The biaxial strain in the (0001) plane giving a strain normal to the plane of −1.08 % ± 0.10 % for HfTi2W3N6 (P3m1) is sought. Runs are made with PBEsol in Quantum ESPRESSO 7.5. Runs are possible only at the following settings: -2, -1, +1 and +2 %.

Run 1, at +1 %: −0.56 %. The value so far is too high. Since a crystal that is stretched in a plane usually gets thinner across it, the next setting was taken on the side this indicates: +2 %, which gave −1.09 %. This falls within the tolerance, so no further settings were tried.